## Which of the crystals of four elements has the wanted minimum direct gap

The question is which of 12 crystals of four elements reaches a minimum direct gap of 0.87 eV within 0.08 eV. Each candidate gets its own PBE calculation in CP2K 2026.2. Earlier calculations give the following mean nearest-neighbour distance for the candidates:

<table>
<tr><th>candidate</th><th>structure</th><th>mean nearest-neighbour distance (Å)</th></tr>
<tr><td>YSc2GaN4</td><td>P2/m</td><td>2.238</td></tr>
<tr><td>AlGaCu2Se4</td><td>I-4</td><td>2.444</td></tr>
<tr><td>NaLaSeO</td><td>R3m</td><td>2.643</td></tr>
<tr><td>Li2TaNbO6</td><td>Pmm2</td><td>1.942</td></tr>
<tr><td>Ba2ZnWO6</td><td>Fm-3m</td><td>2.156</td></tr>
<tr><td>NaHfCuN2</td><td>P-4m2</td><td>2.210</td></tr>
<tr><td>AlGaInAs3</td><td>Cm</td><td>2.520</td></tr>
<tr><td>K6InAuS4</td><td>R-3</td><td>2.832</td></tr>
<tr><td>Sr3HfTiO7</td><td>I4mm</td><td>2.151</td></tr>
<tr><td>Sc4AlIn2N7</td><td>Imm2</td><td>2.212</td></tr>
<tr><td>Si2GeSnO8</td><td>Pmmm</td><td>1.863</td></tr>
<tr><td>Cs2Sn2I3Br3</td><td>Pmmm</td><td>3.282</td></tr>
</table>

The choice is guided by earlier results for crystals of four elements, where a larger mean nearest-neighbour distance has mostly come with a smaller minimum direct gap.

1. For Cs2Sn2I3Br3, the first candidate, I get 0.48 eV.
2. Too low, so I move to a smaller mean nearest-neighbour distance and pick K6InAuS4 (2.832 Å). The result is 0.92 eV.

That matches the target of 0.87 eV, so the search ends here after two runs.